## MgZnO2 (P4/mmm) and its volume per atom: a scan of strain along [100] under uniaxial stress

This entry records a search for the strain along [100] under uniaxial stress that brings the volume per atom of MgZnO2 (P4/mmm) to 9.941 Å³, with a tolerance of 0.010 Å³. Each run uses PET-OMat-S in UPET. Runs can be carried out at -4.5, -3, -1.5 and 0 %, and nowhere in between.

The first run, at -4.5 %, gives 9.718 Å³. At this stage the result is too low. It is known that stretching a crystal usually gives it more volume, so the search moved to -1.5 %, which gave 9.865 Å³. A linear estimate from the last two runs puts the target at roughly +0.1 %. The closest setting available is 0 %, and it gives 9.942 Å³. That is close enough to the target of 9.941 Å³, and the search stops after three runs.

Each calculation mentioned above appears in the following table, ordered as it was run.

```
strain (%)  volume per atom (Å³)
-4.5                       9.718
-1.5                       9.865
0                          9.942
```